# Dependence of the strain normal to the plane of AlGa7As5P3 (Cm) on biaxial strain in the (001) plane

The biaxial strain in the (001) plane is varied until the calculated strain normal to the plane of AlGa7As5P3 (Cm) comes within 0.10 % of 1.09 %. All runs use PET-OMAD-S+D3(BJ) in UPET. Calculations can be carried out only at the following settings: -1.6, -0.8, +0.8 and +1.6 %.

The first run, at +1.6 %, gives -1.37 %. At this stage the result was too low. It is known that a crystal that is stretched in a plane usually gets thinner across it. Accordingly, the search moved to +0.8 %, where the calculated value was -0.70 %. A straight line through the last two runs reaches the target at about -1.34 %. The nearest available setting, -1.6 %, gives 1.38 %. The target is enclosed by the runs at -1.6 % and +0.8 %. The setting -0.8 % lies between them and gives 0.67 %. No available setting met the tolerance. The target of 1.09 % lies between the results for the neighbouring settings -1.6 % and -0.8 %, but neither falls within the tolerance. The closer of the two is -1.6 %, with 1.38 %. Linear interpolation between the two results places the target at about -1.27 %.

The runs described above are listed in the following table in the order in which they were carried out.

```
strain (%)  normal strain (%)
1.6                     -1.37
0.8                     -0.70
-1.6                     1.38
-0.8                     0.67
```